Finding the right biaxial strain in the (001) plane for the volume per atom of SiGeO4 (P2_1)

In this part we want to find the biaxial strain in the (001) plane at which the volume per atom of SiGeO4 (P2_1) reaches 14.725 Å³, within 0.030 Å³. To answer this we ran calculations with PET-MAD-S 1.6 in UPET. The calculations could be done at -0.75, 0, +0.75 and +1.5 % only.

We started at +1.5 % and got 14.935 Å³. So far the value is too high. We know that stretching a crystal usually gives it more volume, so the next step was 0 %, which gave 14.510 Å³. The linear estimate from the last two runs is about +0.76 %. We used +0.75 %, the nearest available setting, which gives 14.726 Å³. That lies within the tolerance of the target, so no more runs are needed.